Selection among silver-doped crystals by substitution energy

The aim is to identify which of 13 silver-doped crystals has a substitution energy of 1.809 eV, within 0.200 eV. The substitution energy is calculated for one candidate at a time, using r2SCAN in VASP.

For all candidates, the distance to the site's neighbours has already been calculated. The values are collected below.

```
candidate  crystal structure                      defect  mean distance to neighbours (Å)
LiBr                wurtzite  Ag-doped, cell of 36 atoms                             2.69
V3Pd                   Pm-3n  Ag-doped, cell of 32 atoms                             2.70
MgZnSe2                I-42d  Ag-doped, cell of 32 atoms                             2.62
BaMg2P2                P-3m1  Ag-doped, cell of 30 atoms                             2.67
CdZnS2                 P-4m2  Ag-doped, cell of 32 atoms                             2.50
Mg2Sc               P6_3/mmc  Ag-doped, cell of 24 atoms                             3.17
Nb2Cd3P4               P-43m  Ag-doped, cell of 36 atoms                             2.46
Mg2Zn3O5                 R3m  Ag-doped, cell of 30 atoms                             2.21
MoN                   P6_3mc  Ag-doped, cell of 32 atoms                             2.32
PdTe               NiAs type  Ag-doped, cell of 32 atoms                             2.90
Y3Pd4                    R-3  Ag-doped, cell of 28 atoms                             3.01
Mg2ZnO3                P-3m1  Ag-doped, cell of 24 atoms                             2.25
LaMg2            cubic Laves  Ag-doped, cell of 24 atoms                             3.01
```

The selection of candidates is guided by earlier results for silver-doped crystals, in which a larger distance to the site's neighbours mostly goes with a lower substitution energy.

The first candidate is Ag-doped MoN, whose substitution energy comes out as 4.095 eV.

As the result is too high, a candidate with a larger distance to the site's neighbours is taken next. For Ag-doped V3Pd (2.70 Å), the calculation gives 1.754 eV.

The value agrees with the target of 1.809 eV within the tolerance, so this crystal is the one being looked for.